I wanted to know at which biaxial strain in the (10-10) plane the in-plane stress of Sc2Ge2Te5 (P-3m1) would come to -1.5 GPa, within 0.1 GPa. This was worked out with LDA calculations in CP2K. Runs were possible only at the settings -1.6, -0.8, +0.8 and +1.6 %, so the calculations were limited to these values.

The search began at -0.8 %, with a result of -0.7 GPa. At this point the value was too high. From physics, more stretching needs more tensile stress. Following this, -1.6 % was run next and gave -1.5 GPa. The result was within the tolerance, and the search ended here after two runs.